To find which of 13 indium-doped crystals has a maximum gap near the Fermi level of 1.53 eV within 0.10 eV, candidates are calculated one at a time with PBEsol in VASP 6.6.1. The table below lists the distance to the site's neighbours of every candidate, taken from earlier calculations.

```
candidate    crystal structure                      defect  mean distance to neighbours (Å)
CaMgS2                    R-3m  In-doped, cell of 28 atoms                            2.767
Li4TiO4                   Cmcm  In-doped, cell of 36 atoms                            2.040
ZnAg2SnTe4                 I-4  In-doped, cell of 32 atoms                            2.796
Al5As4P                    R3m  In-doped, cell of 30 atoms                            2.596
Al3GaO6                     R3  In-doped, cell of 40 atoms                            2.133
Sc3AlN4                 I4/mmm  In-doped, cell of 32 atoms                            2.307
Zn3CdTe2Se2                 Pm  In-doped, cell of 32 atoms                            2.810
GaAlN2                      Cm  In-doped, cell of 36 atoms                            2.107
CdH2O2                      Cm  In-doped, cell of 30 atoms                            2.219
YZnGaO4                    R3m  In-doped, cell of 28 atoms                            2.135
MgZnO2                  Pmc2_1  In-doped, cell of 32 atoms                            2.106
AlGa3O6                     R3  In-doped, cell of 40 atoms                            2.127
Si3Ge3N8                   P-6  In-doped, cell of 28 atoms                            2.033
```

The choice is guided by a trend seen in earlier results for indium-doped crystals: those with a larger distance to the site's neighbours mostly show a smaller maximum gap near the Fermi level. Starting with In-doped Zn3CdTe2Se2, the maximum gap near the Fermi level comes out at 0.47 eV. Since the value is too low, the search turns to a smaller distance to the site's neighbours, choosing In-doped Al5As4P (2.596 Å). It gives 1.20 eV. That is too low, so a crystal with a smaller distance to the site's neighbours comes next: In-doped Sc3AlN4, whose distance to the site's neighbours is 2.307 Å. It gives 0.36 eV. This step, to In-doped Sc3AlN4, went against the rule of thumb and away from the target. The distance to the site's neighbours is therefore not everything, and the search continues. Since the value is too low, the search turns to a smaller distance to the site's neighbours, choosing In-doped Li4TiO4 (2.040 Å). It gives 4.08 eV. On a straight line through the two latest results, the target corresponds to a distance to the site's neighbours near 2.223 Å. Next is In-doped CdH2O2, the closest of those left at 2.219 Å. It gives 1.46 eV. With this result the target is met, and the search among the crystals is complete.